On the choice of pressure for a specified mean nearest-neighbour distance in Sc3GaO6 (R-3)

We determine the pressure for which the mean nearest-neighbour distance of Sc3GaO6 (R-3) comes to 2.020 Å, within 0.003 Å, by a sequence of calculations with PBE in the unnamed plane-wave code. At settings other than 0, 3, 6 and 12 GPa, no runs could be done.

At 12 GPa, the first calculation yields 1.997 Å. It is known that pressure usually brings the atoms closer together. With the current value too low, the search therefore moves to 6 GPa, where the result is 2.021 Å. This lies within the tolerance, and the search ends after two runs. Interpolation between the runs places a value of exactly 2.020 Å at about 6.25 GPa.